Which of 17 crystals of space group R-3c that contain oxygen has a maximum zone-centre phonon frequency without LO shift of 1435 cm⁻¹, within 30 cm⁻¹? To find out, we calculate the maximum zone-centre phonon frequency without LO shift with PBE in Quantum ESPRESSO, one candidate at a time.

Earlier calculations already give the mean nearest-neighbour distance of each candidate, as listed in the following table.

```
candidate  mean nearest-neighbour distance (Å)
CdCO3                                    1.505
TeO3                                     1.961
InBO3                                    1.547
ScBO3                                    1.538
Mg4PdO6                                  2.032
YGaO3                                    2.037
In2O3                                    2.156
LaAlO3                                   2.038
MgCO3                                    1.462
GaBO3                                    1.512
YAlO3                                    1.978
Sc2O3                                    2.075
Rh2O3                                    2.053
Al2O3                                    1.877
CuBiO3                                   1.964
Y2O3                                     2.245
LiBiO3                                   1.966
```

For crystals of space group R-3c that contain oxygen, earlier results show that the mean nearest-neighbour distance and the maximum zone-centre phonon frequency without LO shift mostly move in opposite directions, so that a larger mean nearest-neighbour distance goes with a lower maximum zone-centre phonon frequency without LO shift. We used this trend to pick the next candidate.

1. We start with Y2O3. Its maximum zone-centre phonon frequency without LO shift is 566 cm⁻¹.
2. That is too low. The next candidate should have a smaller mean nearest-neighbour distance, so we choose ScBO3, with 1.538 Å, and obtain 1192 cm⁻¹.
3. That lies below the target, so we move to MgCO3, which has a smaller mean nearest-neighbour distance of 1.462 Å. The calculation gives 1414 cm⁻¹.

That matches the target of 1435 cm⁻¹, and so this crystal is the one sought. The search took three runs in total.